This search concerns 14 crystals that contain oxygen, of which one with a volume per atom within 0.20 Å³ of 10.73 Å³ is to be found. Each candidate is evaluated separately in SevenNet with SevenNet-l3i5.

The mean atomic mass of each candidate is already known and is listed below.

\begin{tabular}{lrr}
\hline
candidate & structure & mean atomic mass (u) \\
\hline
Mg3Zn2Cd3O8 & Pmm2 & 41.81 \\
Al2Ga2GeO8 & Cm & 30.31 \\
ScZr2AgO6 & I-42m & 43.13 \\
SiGe2SnO8 & P3 & 35.00 \\
Zr3GeO8 & I4/mmm & 39.52 \\
WMoO6 & P4mm & 46.97 \\
Al2CO & P-6m2 & 20.49 \\
BaSrHfTiO6 & P4\_2/mmc & 54.73 \\
TiCd2O4 & Pbam & 48.10 \\
HfGeSn2O8 & P-1 & 51.38 \\
Ga2O3 & C2/m & 37.49 \\
Ba2ZrHfO6 & P4/mmm & 64.04 \\
Mg3Zn2O5 & I4/mmm & 28.37 \\
ZnBeO2 & I-42d & 26.60 \\
\hline
\end{tabular}

Earlier results for crystals that contain oxygen show that those with a higher mean atomic mass mostly have a larger volume per atom. This is used to guide the choice of candidates.

1. WMoO6 was calculated first and yielded 14.55 Å³.
2. To bring the value down, the search moved to a lower mean atomic mass: Mg3Zn2O5, with 28.37 u, gave 9.89 Å³.
3. A straight line through the last two results put the target at a mean atomic mass of about 31.72 u. Of the remaining candidates, Al2Ga2GeO8 came nearest (30.31 u) and gave 10.76 Å³.

The target of 10.73 Å³ is thereby met within the tolerance, and this crystal is identified as the one sought.